Matching a wanted longitudinal speed of sound across crystals of space group P3m1

The task: find one of 16 crystals of space group P3m1 whose longitudinal speed of sound is 7.7 km/s, within 0.2 km/s. We calculate candidates one by one with SevenNet-0 in SevenNet.

The mean atomic mass needs no new calculation. The table shows it for each candidate.

\begin{tabular}{lr}
\hline
candidate & mean atomic mass (u) \\
\hline
Fe2NiPt & 91.37 \\
ZrHfTiN3 & 59.93 \\
Zn2Be2SeS3 & 40.49 \\
Zn2TeSe & 84.33 \\
TiNbCrN3 & 39.13 \\
KTiTlF6 & 45.04 \\
ZrSiC2 & 35.83 \\
ZrHfMoN3 & 67.95 \\
Al4As3P & 45.46 \\
LaLuY2O6 & 58.77 \\
PtRhRu2 & 125.03 \\
LiNbS2 & 40.99 \\
VMo7N8 & 52.17 \\
Zn2CdHgS4 & 71.50 \\
TaWMoP3 & 92.28 \\
Al3AsN2 & 30.65 \\
\hline
\end{tabular}

Earlier data on crystals of space group P3m1 show a trend. Those with a higher mean atomic mass mostly have a lower longitudinal speed of sound. We let this trend guide the search. Zn2TeSe goes first. It gives 3.5 km/s. The result lies below the target. The next candidate needs a lower mean atomic mass. We take ZrSiC2 (35.83 u) and get 7.7 km/s. So this crystal is the one we want. The search ends.